The question here is at which strain along [0001] under uniaxial stress the mean nearest-neighbour distance of LiNbO2 (P6_3/mmc) reaches 2.111 Å, within 0.002 Å. It is answered with PBE calculations in VASP 6.6.1. Calculations for this entry are available only at -3.6, -2.4, -1.2 and 0 %.

The opening run is made at 0 % and comes out at 2.144 Å. So far the result is too high. It is known that stretching a crystal usually moves its atoms apart, so −2.4 % is the natural next step, and it gives 2.121 Å. A straight line through the last two runs reaches the target at about −3.4 %. The nearest available setting is −3.6 %, which gives 2.111 Å. This meets the target of 2.111 Å within the tolerance, and the search is complete.